We search 14 films with (010) faces that contain tellurium for a minimum direct gap of 1.2 eV, within 0.1 eV, calculating one candidate at a time with PBEsol in GPAW 26.7.0. We know the mean nearest-neighbour distance of every candidate from earlier calculations. The table shows them.

| candidate | crystal structure | film | mean nearest-neighbour distance (Å) |
|---|---|---|---|
| Hg6Te5Se(010) | Cm | 6.8 Å | 2.73 |
| GaAgTeSe(010) | Cc | 8.6 Å | 2.52 |
| Ca2Ge2Te3Se3(010) | Cm | 9.6 Å | 2.64 |
| GeSnTeSe(010) | R3m | 4.2 Å | 2.66 |
| Ge2BiSbTe5(010) | Cm | 12.1 Å | 2.81 |
| Cd5Te4Se(010) | R3m | 6.8 Å | 2.71 |
| Zn5HgTe6(010) | Cm | 19.5 Å | 2.62 |
| Zn5Te4Se(010) | Cm | 6.4 Å | 2.51 |
| PbTe(010) | NiAs type | 11.6 Å | 3.14 |
| BiSbTe2Se(010) | Cm | 6.4 Å | 2.76 |
| InTe(010) | C2/m | 4.4 Å | 2.83 |
| GaCuTeSe(010) | Cc | 12.3 Å | 2.42 |
| Ge3Sn2Te3S2(010) | Cm | 8.3 Å | 2.67 |
| Ge2SnTe3(010) | Cm | 4.2 Å | 2.77 |

Here the mean nearest-neighbour distance helps us. For films with (010) faces that contain tellurium, earlier results show that a larger mean nearest-neighbour distance mostly means a smaller minimum direct gap, so we pick candidates accordingly.

We start with Ca2Ge2Te3Se3(010), and its minimum direct gap comes out at 0.8 eV. The result is below the target, so we go for a smaller mean nearest-neighbour distance. With Zn5Te4Se(010), at 2.51 Å, we get 1.8 eV. The linear estimate from our last two results points to a mean nearest-neighbour distance of about 2.59 Å. We take Zn5HgTe6(010), nearest at 2.62 Å, and get 1.2 eV. This crystal fits 1.2 eV, and the search ends here after three runs.